Task: find the strain along [1-100] under uniaxial stress at which the density of BN (wurtzite) reaches 3.39 g/cm³, within 0.01 g/cm³. Each run calculates the density with PBE in Quantum ESPRESSO. Only the settings -1, 0, +1 and +2 % are available for runs.

At 0 %, the first calculation gives 3.45 g/cm³. With the value too high, the search moves toward +1 % because stretching a crystal usually lowers its density. That run gives 3.43 g/cm³. The last step went the right way but not far enough, so the next run is at +2 %, further on. It gives 3.40 g/cm³. This meets the target 3.39 g/cm³ within the tolerance. The search ends here, after three runs.